**Finding the biaxial strain in the (100) plane that gives KMgAs (P4/nmm) a target volume per atom**

Here we search for the biaxial strain in the (100) plane that brings the volume per atom of KMgAs (P4/nmm) to 25.159 Å³ within 0.100 Å³, using PET-OMAD-S in UPET. Only -3, -1.5, 0, +1.5 and +3 % can be chosen as settings for a run.

At 0 %, the starting point, the result is 26.345 Å³.
So far the result is too high. We know that stretching a crystal usually gives it more volume, and this tells us which side to move to. The next setting is −3 %, and it gives 25.133 Å³.
That is within the tolerance, and the search ends here.
An interpolation between the runs puts exactly 25.159 Å³ at roughly −2.94 %.